Selecting from crystals of space group P6_3/mmc by c-axis thermal expansion coefficient at 300 K

The question was which of 14 crystals of space group P6_3/mmc came to a c-axis thermal expansion coefficient at 300 K of 45 ×10⁻⁶/K, within 2 ×10⁻⁶/K. Candidates were calculated one after the other with PET-OMAD-S in UPET 0.3.1. Known from previous calculations, the Debye temperature of the candidates was as follows.

| candidate | elastic Debye temperature (K) |
|---|---|
| ReB2 | 704 |
| Ti2Sn | 360 |
| BaLiAs | 263 |
| K3Bi | 133 |
| Li3Sb | 335 |
| BaAgBi | 176 |
| K3As | 173 |
| K3Sb | 158 |
| Li3N | 883 |
| MoB2 | 837 |
| SrLiP | 390 |
| HfBeSi | 516 |
| BaAgSb | 210 |
| Ag | 266 |

Previous results for crystals of space group P6_3/mmc had shown that the c-axis thermal expansion coefficient at 300 K was mostly smaller where the Debye temperature was higher. This was used to pick candidates.

The search began with K3Sb. Result: 56 ×10⁻⁶/K. Since the value was too high, the next candidate needed a higher Debye temperature. BaLiAs, at 263 K, was run and gave 7 ×10⁻⁶/K. The last two results, joined by a straight line, placed the target near a Debye temperature of 182 K. The nearest candidate left, BaAgBi at 176 K, was run next and gave 46 ×10⁻⁶/K. The value fell within the tolerance, so the search ended with this crystal.